## Searching crystals that contain silicon for a chosen density

Among 13 crystals that contain silicon, we search for one with a density of 5.6 g/cm³, within 0.3 g/cm³, calculating each candidate in turn with PBE in CP2K 2026.2. The search can draw on the mean atomic mass, known for all candidates and listed below.

| candidate | structure | mean atomic mass (u) |
|---|---|---|
| CoPtSiGe | Pm | 89 |
| Hf2SiC | R-3m | 99 |
| Ni3PdSiGe3 | Pm | 66 |
| WSiN2 | P3m1 | 60 |
| SiSn2 | P3m1 | 89 |
| ZrSi2GeO8 | Pm | 29 |
| SnSiO4 | C222_1 | 35 |
| Ta2SiGe2PbC2 | P2 | 96 |
| ZnAl2SiN4 | Pm | 25 |
| Ni2PdPtIr4Si8 | Cm | 88 |
| Si3Ge2Sn2C3 | R3m | 50 |
| TaSiSnC | Pmm2 | 85 |
| NiRu3Si8 | Pm-3m | 49 |

For crystals that contain silicon, earlier results link the two properties: where the mean atomic mass is higher, the density is mostly higher too. That pattern steers the search. First up is SnSiO4, yielding 3.4 g/cm³. That is too low, so we pick a crystal with a higher mean atomic mass: WSiN2, with 60 u. It gives 9.5 g/cm³. A linear estimate places the target at a mean atomic mass of about 44 u. The candidate nearest to that is NiRu3Si8, at 49 u, and it gives 5.5 g/cm³. With that, the search finds its crystal and ends.